### Finding the share of Mg replaced by Ca that gives MgHgO2 (R-3m) the right lattice parameter c

At what share of Mg replaced by Ca does MgHgO2 (R-3m) arrive at a lattice parameter c of 18.0612 Å, give or take 0.0300 Å? The search below answers this with revPBE0 calculations in the unnamed plane-wave code. Runs are available at 0, 33.3, 66.7 and 100 % and at no other settings.

The first run, at 66.7 %, gives 18.4461 Å. Too high, then. With just one result there is no telling which way to turn, so the search tries 100 % next and obtains 18.7231 Å. A straight line through the last two runs reaches the target at about 20 %. The nearest available setting is 33.3 %, which gives 18.2381 Å. Fitting a straight line to the last two points puts the target near 9 %. At 0 %, the nearest setting available, the result is 18.0480 Å. This result is close enough to the target of 18.0612 Å, and the search stops.